# Finding the share of Zn replaced by Cd at which MgZn5O6 (Cm) reaches a target band gap

At which share of Zn replaced by Cd does the band gap of MgZn5O6 (Cm) come to 0.491 eV, within 0.050 eV? This was determined from r2SCAN calculations in VASP 6.6.1. Prior to these calculations, all structures were relaxed with PBE. Only the settings 0, 40, 60, 80 and 100 % are accessible in the present set of runs.

A first calculation at 80 % results in 0.620 eV. The value exceeds the target, and with a single run the direction is unknown. At 60 %, a second calculation gives 0.728 eV. On the other side, at 100 %, the next calculation gives 0.505 eV, the previous step having gone the wrong way. This lies within the tolerance, and the search for 0.491 eV ended after three runs.